# A search of crystals of three elements for a prescribed band gap

The question considered here is which of 13 crystals of three elements has a band gap of 3.00 eV, within 0.10 eV. The band gap is calculated for one candidate at a time with MGGAC in VASP. All structures used here were first relaxed with r2SCAN+D3(BJ). The candidates, together with their known mean atomic mass, are as follows:

```json
[
  {"candidate": "GeSeS", "structure": "P2/m", "mean atomic mass (u)": 61},
  {"candidate": "Sb2Te2Se", "structure": "P-1", "mean atomic mass (u)": 116},
  {"candidate": "ZrSeS", "structure": "P2/m", "mean atomic mass (u)": 67},
  {"candidate": "BPS4", "structure": "I222", "mean atomic mass (u)": 28},
  {"candidate": "SnSeS", "structure": "P2/m", "mean atomic mass (u)": 77},
  {"candidate": "InPS4", "structure": "I222", "mean atomic mass (u)": 46},
  {"candidate": "ZrSiS4", "structure": "P2/m", "mean atomic mass (u)": 41},
  {"candidate": "SiSeS", "structure": "P2/m", "mean atomic mass (u)": 46},
  {"candidate": "H8Se3C16", "structure": "P2_12_12_1", "mean atomic mass (u)": 16},
  {"candidate": "ZrSeS", "structure": "P6_3mc", "mean atomic mass (u)": 67},
  {"candidate": "TaMoS4", "structure": "P-6m2", "mean atomic mass (u)": 68},
  {"candidate": "H8C16O3", "structure": "P2_12_12_1", "mean atomic mass (u)": 9},
  {"candidate": "Te3H8C16", "structure": "P2_12_12_1", "mean atomic mass (u)": 22}
]
```

Among crystals of three elements, a higher mean atomic mass has generally gone together with a smaller band gap in earlier results, and the search makes use of this. For ZrSeS (P2/m), the first candidate, the calculation yields 1.02 eV. As the result falls short of the target, the next candidate should have a lower mean atomic mass. H8Se3C16, with 16 u, gives 2.97 eV. The search thus ends with this crystal, whose value matches the target of 3.00 eV within the tolerance.